Here we search for the biaxial strain in the (001) plane that gives Zn2TeSe (Pm) a volume per atom of 25.1 Å³, to within 0.1 Å³. The calculations are done with Stillinger-Weber, using LAMMPS. We cannot choose any setting we like here. The only ones we can run are -2.25, -1.5, -0.75 and 0 %.

We begin at 0 %. This first run gives 25.6 Å³. The value so far is too high. We know that stretching a crystal usually gives it more volume, so the next setting should lie on the side this points to. We try -1.5 %, which gives 25.1 Å³. That result lies within the tolerance, and we can stop here. The search took two runs.